At which biaxial strain in the (010) plane does the density of Al3GaIn2As6 (Cm) reach 4.429 g/cm³, within 0.008 g/cm³? We answer this with SevenNet-l3i5 calculations in SevenNet. We can only run the calculation at the following settings: -1, 0, +1 and +2 %.

The first run, at 0 %, gives 4.487 g/cm³.

The value so far is too high. Since stretching a crystal usually lowers its density, the next run uses +2 %, which gives 4.374 g/cm³.

From the last two runs, a straight line suggests +1.0 %. We take the nearest available setting, +1 %, and obtain 4.430 g/cm³.

Since this lies within the tolerance, we stop here.